### Candidates among crystals of three elements for a chosen shear modulus

The aim is to find which of 8 crystals of three elements has a shear modulus of 60.4 GPa, to within 2.0 GPa. The shear modulus is calculated for one candidate at a time with SevenNet-l3i5+D3(BJ) in SevenNet 0.13.0.

Each candidate's mean nearest-neighbour distance is already known from earlier work and is given in the table below.

```
candidate        mean nearest-neighbour distance (Å)
CdPb2I6 (P3m1)                                3.1617
ScTaO4 (I-4m2)                                2.0013
YSc4N5 (C2/m)                                 2.2195
BiSbTe3 (P2/m)                                3.0549
SrZn3O4 (R-3m)                                2.2236
Bi2Te2O (C2/m)                                2.8366
MgHgS2 (P3m1)                                 2.4727
Mg2In2O5 (C2/m)                               2.0820
```

The choice is guided by earlier results for crystals of three elements: in these, the shear modulus is mostly lower where the mean nearest-neighbour distance is larger.

Bi2Te2O is tried first and gives 10.5 GPa. Too low, so SrZn3O4 is chosen next for its smaller mean nearest-neighbour distance of 2.2236 Å. Its result is 42.8 GPa. The result falls short of the target, so a crystal with a smaller mean nearest-neighbour distance is needed. Mg2In2O5, with 2.0820 Å, gives 59.9 GPa. Mg2In2O5 meets the target with 59.9 GPa, after three runs.